**Worked example: tuning the lattice parameter a of TaNb (P4/nmm) through the share of Ta replaced by Hf**

Problem: at which share of Ta replaced by Hf does the lattice parameter a of TaNb (P4/nmm) reach 3.319 Å, within 0.002 Å? We answer this with PBE calculations in VASP 6.6.1. Calculations are available only at the following settings: 0, 6.25, 12.5 and 25 %.

To start, we try 25 %, which gives 3.335 Å. Our first choice was an extreme setting, and it produced a value that is too high. Only one side of the range is left to search. Running 6.25 % gives 3.323 Å. Continuing in the same direction to 0 % gives 3.313 Å. No setting meets the target of 3.319 Å. Its value falls between the results for 0 % and 6.25 %, which are neighbours, but both miss it. Of the two, 6.25 % comes closest at 3.323 Å, and linear interpolation places the target at about 3.7 %.

All of the runs discussed in the steps above are summarised in the table that follows, in the order they were made.

| share replaced (%) | a (Å) |
|---|---|
| 25 | 3.335 |
| 6.25 | 3.323 |
| 0 | 3.313 |